The question is which of 8 crystals that contain titanium has a Fermi velocity of 2.9 ×10⁵ m/s, within 0.1 ×10⁵ m/s. The Fermi velocity is calculated with WC in SIESTA 5.4.2, one candidate after the other. Structure relaxation was done with r2SCAN prior to the calculations listed here. The table lists the mean atomic mass of each candidate. These values are already known.

```
candidate	structure	mean atomic mass (u)
TiMoCN	R3m	42
TiSe	NiAs type	63
TiVN2	R-3m	32
Ti2AlC	R3m	34
TiMoC2	R-3m	42
TiPdSi2	P4/mmm	53
TiTaRu2	P4/mmm	108
TiFeNiPt	P4mm	89
```

The search relies on a rule for crystals that contain titanium. From earlier results, those with a higher mean atomic mass mostly show a lower Fermi velocity. The first candidate is TiPdSi2. Its Fermi velocity comes out as 4.4 ×10⁵ m/s. This is too high. So a crystal with a higher mean atomic mass is next: TiTaRu2, with 108 u. It gives 2.9 ×10⁵ m/s. This is the crystal the search looked for.